Which of the crystals that contain silicon has the target minimum direct gap?

Among 11 crystals that contain silicon, we want one whose minimum direct gap comes to 2.280 eV, within 0.060 eV. Calculations run one candidate at a time with LDA+U in VASP 6.6.1. We took structures that had already been relaxed with r2SCAN. The mean atomic mass of each candidate is known beforehand and is shown below.

| candidate | mean atomic mass (u) |
|---|---|
| HfTi2SiO8 (C2/m) | 35.86 |
| Zr2HfSiO8 (C2/m) | 43.08 |
| HfSiSn2O8 (C2/m) | 47.67 |
| ZnAu2SiS4 (Pmn2_1) | 76.96 |
| HfSiGe2O8 (C2/m) | 39.99 |
| ZnCu2SiS4 (Pmn2_1) | 43.60 |
| ZnAg2SiS4 (Pmn2_1) | 54.68 |
| Mg2SiGeO6 (C2/m) | 24.53 |
| HfSiO4 (R-3m) | 45.10 |
| Li2ZnSiS4 (Pmn2_1) | 29.45 |
| Cu2SiSe3 (Cc) | 65.35 |

Among crystals that contain silicon, a higher mean atomic mass has mostly gone with a smaller minimum direct gap in earlier results. We use that to guide the choice.

To start, we calculate HfSiO4 and get 1.568 eV.

That is too low, so a crystal with a lower mean atomic mass is next: Li2ZnSiS4, whose mean atomic mass is 29.45 u. It gives 2.758 eV.

A linear estimate based on the last two results gives a mean atomic mass of roughly 35.74 u. Among those left, HfTi2SiO8 is closest at 35.86 u. Its result is 2.264 eV.

That matches the target of 2.280 eV, and the search ends after three runs.